### A crystal with a given band gap among crystals that contain aluminium

Target: a band gap of 1.902 eV, within 0.200 eV. Candidates: 17 crystals that contain aluminium. Each is calculated with HSE06 in VASP, one at a time. Before these calculations, all structures had been relaxed with PBE. Known values of the mean atomic mass for all candidates:

```
candidate           mean atomic mass (u)
YScAl2O6 (R32)                     28.38
Al2GaIn2Sb5 (Imm2)                 96.21
Sc3AlN4 (Pm)                       27.23
GdAlO3 (R-3c)                      46.45
Al2GaInN4 (P3m1)                   36.82
Al5AgS8 (F-43m)                    35.66
Al4AsPTe3 (P-6m2)                  66.29
YSc2AlIn2N6 (Cm)                   43.29
AlGaO3 (R3c)                       28.94
Al3SbAsP (P3m1)                    51.43
GaAlN2 (P-4m2)                     31.18
AlP (rock salt)                    28.98
AlGaInP3 (P3m1)                    50.74
AlGa3S6 (Cm)                       42.85
ScAl2InN4 (P3m1)                   33.72
AlGaSbN (Pmc2_1)                   58.12
YAlN2 (R-3m)                       35.98
```

Among crystals that contain aluminium, earlier results link a higher mean atomic mass to a smaller band gap in most cases. We use this to choose.

First candidate: AlGaO3. Result: 5.416 eV. This is too high. A crystal with a higher mean atomic mass is next: Al4AsPTe3, with 66.29 u. It gives 0.000 eV. The linear estimate for the mean atomic mass is about 53.17 u. Al3SbAsP comes closest among the remaining candidates, at 51.43 u. Result: 1.237 eV. A straight line through the last two results puts the target at a mean atomic mass of about 43.44 u. Of those left, YSc2AlIn2N6 is nearest, with 43.29 u. It gives 2.788 eV. From a straight line through the last two points, the target lies near a mean atomic mass of 47.94 u. We take GdAlO3, at 46.45 u, and get 6.430 eV. GdAlO3 did not follow the expected trend. Its result moved away from the target, so the mean atomic mass does not explain everything. The search continues. To bring the value down, a crystal with a higher mean atomic mass is chosen. This is AlGaInP3 (50.74 u), which gives 1.855 eV. This is the crystal sought. The search ends after six runs.